Here the task is to find the pressure that brings the volume per atom of ZrTiO4 (P-4m2) to 10.6 Å³, with a tolerance of 0.1 Å³. The runs are done with rigid-ion Morse in LAMMPS 22 Jul 2025. My calculations are limited to the following settings: 0, 2, 4 and 8 GPa.

At 0 GPa I obtain 11.3 Å³. So far the result is too high, and I know that pressure lowers the volume per atom. That points me to 4 GPa. It gives 10.9 Å³.

If the value changed linearly, the target would be reached at about 7.0 GPa. The closest available setting is 8 GPa. It gives 10.6 Å³. This is near enough to 10.6 Å³, and the search is finished.

For reference, here are all of these runs in the order I carried them out.

```
pressure (GPa),volume per atom (Å³)
0,11.3
4,10.9
8,10.6
```